The aim here is to find the biaxial strain in the (0001) plane at which Al3In2As5 (R3m) has a density of 4.562 g/cm³, within 0.010 g/cm³. The density was calculated with PET-OMAD-S+D3(BJ) in UPET 0.3.1. The setting can take only the values 0, +1, +2 and +3 %, and no other values were available for the calculations.

The search begins at 0 %, with a result of 4.698 g/cm³.

Our value is too high. We know that stretching a crystal usually lowers its density, so the next setting to try is +2 %, and it yields 4.569 g/cm³. The result falls within the tolerance, which completes the search after two runs.